Runs with PBE in VASP determine the biaxial strain in the (10-10) plane at which Hf3N2 (R3m) has an in-plane stress of −3.23 GPa, within 0.70 GPa. Only the settings -1.6, -0.8, +0.8 and +1.6 % are available for this search.

The first run, at −1.6 %, gives −7.11 GPa.

The value so far is too low. Since more stretching needs more tensile stress, the search moves to +0.8 %, which gives 3.03 GPa.

A straight line through the last two runs reaches the target at about −0.68 %. The nearest available setting is −0.8 %, and it gives −3.39 GPa.

This meets the target of −3.23 GPa within the tolerance, so no further run follows.